The biaxial strain in the (001) plane at which MgSiO3 (Pbcn) reaches a chosen volume per atom

Using PET-OMAD-S+D3(BJ) in UPET 0.3.1, we calculate the volume per atom of MgSiO3 (Pbcn) at several values of the biaxial strain in the (001) plane until it reaches 10.223 Å³, within 0.040 Å³. Here the available settings are -2.4, -1.2, 0, +1.2 and +2.4 %, and results exist for no others.

The search opens with a run at 0 %, which gives 10.601 Å³.

The result up to now is too high. It is known that stretching a crystal usually gives it more volume, so the setting should be changed in that sense, and we therefore try -1.2 %, obtaining 10.422 Å³.

Drawing a straight line through the last two results, we expect the target near -2.5 %. We therefore run at -2.4 %, the closest available setting, and obtain 10.243 Å³.

With 10.243 Å³ at -2.4 %, the target of 10.223 Å³ is met, and the search ends after three runs.